Finding the biaxial strain in the (100) plane that gives GeO2 (rutile) a chosen density

Goal: a density of 6.02 g/cm³ for GeO2 (rutile), within 0.01 g/cm³, by choosing the biaxial strain in the (100) plane. Method: rigid-ion Morse, run in LAMMPS. Runs are available only at -1, 0, +1 and +2 %.

We begin at 0 %. The result is 6.16 g/cm³. So far the value is too high. We know that stretching a crystal usually lowers its density. The search therefore moves to +1 %. The result is 6.09 g/cm³.

Fitting a straight line to the last two runs gives about +2.0 %. So the next run is at +2 %. It gives 6.02 g/cm³. The target was 6.02 g/cm³. This result lies within the tolerance, so we stop after three runs.